I looked for a crystal among 10 crystals of space group Pmm2 that contain arsenic with a density of 5.52 g/cm³, give or take 0.10 g/cm³. Each candidate was calculated in turn with r2SCAN in VASP 6.6.1. I had the mean atomic mass for every candidate beforehand. Here it is:

| candidate | mean atomic mass (u) |
|---|---|
| CaMgAsI | 66.6 |
| Nb4AsP3 | 67.4 |
| CaMgAsCl | 43.7 |
| Al2In2As3P | 67.4 |
| GaIn3Sb3As | 106.8 |
| GaAl3As4 | 56.3 |
| CaMgAsBr | 54.8 |
| Al2In2BiSbAs2 | 95.5 |
| In4As3P | 89.4 |
| Al2SbAs | 62.7 |

For crystals of space group Pmm2 that contain arsenic, earlier results point to a pattern: a higher mean atomic mass usually comes with a higher density. That is what I went by here.

1. The first candidate is In4As3P, and its density comes out as 5.35 g/cm³.
2. Too low. I moved to Al2In2BiSbAs2, whose mean atomic mass is higher at 95.5 u, and got 5.39 g/cm³.
3. Since the result is below the target, I picked GaIn3Sb3As, with a higher mean atomic mass of 106.8 u. Its result is 5.55 g/cm³.

This is the crystal I was looking for, so the search ends here.